Search among crystals that contain hafnium for a set elastic constant C44

Goal: among 13 crystals that contain hafnium, find one with an elastic constant C44 of 69.02 GPa (tolerance 6.00 GPa). Each candidate is calculated separately in UPET at the PET-OMat-S level. Known volume per atom values for the candidates, from earlier calculations:

| candidate | structure | volume per atom (Å³) |
|---|---|---|
| Zr2Hf2CN3 | R3m | 12.14 |
| HfNbGe2 | R-3m | 19.13 |
| Ba2HfSe2S2 | I4/mmm | 29.27 |
| HfAlPd6 | P4/mmm | 15.51 |
| HfSiC2 | P-4m2 | 13.23 |
| HfCrAlC | P6_3mc | 13.89 |
| Hf5S4 | I4/m | 19.43 |
| Hf2TaC3 | P-3m1 | 12.04 |
| HfNbSiC | R3m | 14.99 |
| MgHfTlAg | F-43m | 20.94 |
| Hf3Ge | Pm-3n | 20.11 |
| Hf2AlN | P6_3/mmc | 15.84 |
| HfCrN2 | P4/mmm | 10.59 |

Guide for the choice: in earlier results for crystals that contain hafnium, a larger volume per atom mostly comes with a lower elastic constant C44.

For Hf2AlN, taken first, the elastic constant C44 is 106.06 GPa. Since the value is too high, a crystal with a larger volume per atom is chosen next. This is Hf5S4, with 19.43 Å³, and it gives 66.02 GPa. This is the crystal that was looked for, so the search stops here.